## Searching among crystals that contain silicon for a chosen effective electron mass

Calculations with PBE, run in GPAW, are used here to find which of 9 crystals that contain silicon has an effective electron mass of 0.426 mₑ, within a tolerance of 0.007 mₑ, testing one candidate at a time.

Earlier calculations already provide the band gap of each candidate, as listed below.

```
candidate     structure  band gap (eV)
RbAlSiO4           P6_3           4.55
YInSi2O7             C2           3.51
Hf2SiN4           I-42d           1.58
SiC         zinc blende           1.37
CdSi2SnO7            C2           2.61
SiGe5N8            R-3m           2.12
ZnCdSiGeO6           R3           2.21
Zn3SiO5             R3m           1.05
ScInSiGeO7           P1           3.18
```

The choice of candidates is guided by what earlier results show for crystals that contain silicon: a larger band gap usually comes with a larger effective electron mass.

1. First in line is ZnCdSiGeO6, with a result of 0.241 mₑ.
2. This is too low, so the next candidate should have a larger band gap: RbAlSiO4, with 4.55 eV. It gives 0.460 mₑ.
3. To bring the value down toward the target, we take YInSi2O7, with a smaller band gap of 3.51 eV. Its result is 0.475 mₑ.
4. The rule of thumb does not hold for YInSi2O7, whose result moved away from the target. Other things besides the band gap matter, so the search continues. To bring the value down toward the target, we take ScInSiGeO7, with a smaller band gap of 3.18 eV. Its result is 0.429 mₑ.

The search stops at ScInSiGeO7, whose result of 0.429 mₑ meets the target, after four runs.